**Tuning the minimum direct gap of S (P3_221) by pressure**

The target is a minimum direct gap of 1.9 eV for S (P3_221), with a tolerance of 0.1 eV. The setting varied is the pressure. Each run uses SCAN in GPAW. The geometries used here come from an earlier relaxation with PBE+D3(BJ). The set of possible settings was limited to 0, 1.5, 3 and 4.5 GPa.

Run one is at 0 GPa, with a result of 2.5 eV. Since the first setting lies at one end of the range, a result that is too high leaves only one side open. The search moves to 3 GPa. This run gives 2.1 eV. The last two runs suggest, on a straight line, a setting of about 4.5 GPa. The closest available choice is 4.5 GPa, which gives 1.9 eV. This is close enough to the target value of 1.9 eV. The search therefore ends.